The task is to find the biaxial strain in the (110) plane at which Tl2Te5 (I4/m) has a mean nearest-neighbour distance of 2.9269 Å, to within 0.0004 Å. I use PBEsol in VASP for the runs. Runs are possible at -1.6, -0.8, 0, +0.8 and +1.6 %, and at no settings outside this list.

At −1.6 %, the first calculation yields 2.9170 Å. The value so far is too low. Since stretching a crystal usually moves its atoms apart, I moved to 0 %, which gave 2.9235 Å. Drawing a straight line through the last two points, I expect the target at about +0.84 %. The run at +0.8 %, the nearest setting, gives 2.9255 Å. The straight line through the last two results crosses the target at about +1.36 %. At the nearest setting, +1.6 %, I get 2.9277 Å. This search found no setting within the tolerance. The target, 2.9269 Å, lies between the results of the neighbours +0.8 % and +1.6 %. I keep +1.6 % as the closest, with 2.9277 Å, and a linear estimate between the two gives about +1.31 %.